At which strain along [111] under uniaxial stress does the minimum optical phonon frequency of Zr3Sn (Fm-3m) come to 99.6 cm⁻¹, within 0.6 cm⁻¹? We answer this with SevenNet-0 calculations in SevenNet 0.13.0. Runs are available at 0, +1.5, +3 and +4.5 % and at no other setting.

We start at 0 % and obtain 108.9 cm⁻¹. With the first run at an end setting already too high, the search continues in the one direction left open. It tries +1.5 % and obtains 103.0 cm⁻¹. From the last two runs, a linear estimate puts the target at about +2.4 %. The run at +3 %, the nearest available setting, returns 100.0 cm⁻¹. That meets the target of 99.6 cm⁻¹ within the tolerance, and the search stops after three runs.